A series of PBE+D3(BJ) calculations with VASP was used to identify the biaxial strain in the (0001) plane at which the mean nearest-neighbour distance of WS2 (R3m) comes to 2.393 Å, within 0.001 Å. Calculations are available only at the following settings: -3.6, -2.4, -1.2 and 0 %.

We began at 0 %, which yields 2.407 Å. It is known that stretching a crystal usually moves its atoms apart. As the value so far was too high, the search moved to -2.4 %, where the result was 2.393 Å. The result is within the tolerance, so no further runs were required.